From 9 crystals of space group R-3, a crystal with a Debye temperature of 689.18 K, within 20.00 K, was sought. Each candidate was calculated individually with PET-OMAD-S in UPET 0.3.1.

Values of the volume per atom from earlier calculations are given for all candidates in the table that follows.

```
candidate  volume per atom (Å³)
CdSnO3                   13.011
ZnCdC2O6                 10.331
AlInTe3                  29.086
MgGeO3                    9.792
MgSnO3                   11.345
Mg6WSO12                 10.161
CdPdF6                   13.701
ZnGeO3                    9.914
MgSiS3                   17.562
```

Among crystals of space group R-3, earlier results showed that the Debye temperature was mostly lower where the volume per atom was larger, and candidates were chosen accordingly.

The first candidate was ZnCdC2O6, for which the Debye temperature came out as 460.18 K. The next candidate, MgGeO3, was chosen for its smaller volume per atom of 9.792 Å³, because the previous value was too low. It gave 680.62 K. With this result, the crystal that was looked for had been found.